On the biaxial strain in the (001) plane required for a given band gap in Na2La2Ti3O10 (I4/mmm)

Using Quantum ESPRESSO and PBEsol, a series of runs was performed on Na2La2Ti3O10 (I4/mmm) to locate the biaxial strain in the (001) plane at which its band gap equals 1.934 eV within 0.020 eV. Calculations are available only at 0, +1.5, +3 and +4.5 %.

The search begins at 0 %, where the result is 2.127 eV. The value from the first run, taken at an end of the range, was too high. Since the search cannot go further in that direction, it proceeds to +3 %, where the value is 1.888 eV.

As 0 % and +3 % enclose the target, the search continues at +1.5 %, where the value is 1.991 eV. Neither +1.5 % nor +3 %, the two neighbouring settings whose results enclose 1.934 eV, comes within the tolerance. The nearer result belongs to +3 % and amounts to 1.888 eV. A linear estimate between the two points gives about +2.3 % for the target.